Target ionisation energy within films that contain bismuth

Target: an ionisation energy of 7.7 eV within 0.1 eV, among 12 films that contain bismuth. Each candidate is calculated in turn with PBE in VASP 6.6.1.

Each candidate's band gap is already known from earlier calculations:

```
candidate	crystal structure	film	band gap (eV)
CuBiSCl2(100)	Cmcm	6.0 Å	1.4
BiSbSe3(100)	Pnma	11.6 Å	1.0
Al2GaBiO6(0001)	–	9 Å, Bi at the surface	3.3
Al2BiAs(11-20)	R3m	4.3 Å	1.6
LiBiI4(110)	Imma	12.5 Å	1.9
Lu2Sc2BiSb2P(11-20)	–	9 Å, P at the surface	0.2
BiF3(100)	Pnma	9.8 Å	4.4
BiSbTe2Se(010)	Cm	4.2 Å	1.5
Cd2Si2BiAs3(11-20)	–	8 Å, Bi at the surface	0.2
Bi3SbTe5Se(010)	Cm	4.3 Å	1.5
NaBiS2(100)	Fdd2	4.1 Å	2.2
Ba2InBi(110)	Amm2	7.2 Å	0.2
```

For films that contain bismuth, earlier results link a larger band gap mostly to a higher ionisation energy. The choice of candidates follows this.

1. First candidate: Al2GaBiO6(0001), 4.4 eV.
2. Since the target is undershot, the next candidate is BiF3(100), whose band gap is larger at 4.4 eV, and it returns 7.7 eV.

Match found after two runs: this crystal meets 7.7 eV within tolerance.